## Finding a crystal with a wanted work function among films that contain sulfur

This search goes through 13 films that contain sulfur to find one with a work function of 4.10 eV, within 0.08 eV. The work function is calculated with PBEsol in Quantum ESPRESSO, one candidate at a time. From earlier calculations we already know the mean nearest-neighbour distance of each candidate. The table lists them.

```
candidate        crystal structure    film  mean nearest-neighbour distance (Å)
PdS(11-20)               NiAs type   5.4 Å                                 2.40
NbVS4(010)                    Cmmm   8.3 Å                                 2.28
ScS(001)                 rock salt  10.3 Å                                 2.52
Hf2S(10-10)               P6_3/mmc   5.8 Å                                 2.51
ZnCoSO(11-20)                 P3m1   5.2 Å                                 1.97
IrS2(001)                     Pa-3   8.5 Å                                 2.28
CdSnS2(110)                 P4/mmm  11.1 Å                                 2.65
Cd2SeS(110)                 P4/mmm  11.1 Å                                 2.69
PbS(110)                 rock salt   6.3 Å                                 2.87
V2SiS2N2(11-20)              P-6m2   4.5 Å                                 1.96
BaMoS3(10-10)             P6_3/mmc  11.5 Å                                 2.57
VS2(100)                    rutile  11.3 Å                                 2.24
OsSbS(001)                  P2_1/c  11.6 Å                                 2.38
```

Among films that contain sulfur, those with a larger mean nearest-neighbour distance have mostly shown a smaller work function in earlier results. That rule guides the choice here.

Starting with BaMoS3(10-10), the calculation yields 3.68 eV. This is too low, so a crystal with a smaller mean nearest-neighbour distance is taken next: PdS(11-20), with 2.40 Å. It gives 5.22 eV. Next, we draw a straight line through the last two results. It meets the target near a mean nearest-neighbour distance of 2.52 Å, so we take ScS(001), the closest remaining candidate at 2.52 Å, and get 2.88 eV. A straight line through the last two results puts the target at a mean nearest-neighbour distance of about 2.46 Å. Among the crystals left, Hf2S(10-10) comes nearest (2.51 Å), and it gives 4.04 eV. This is the crystal we were looking for, so the search is finished.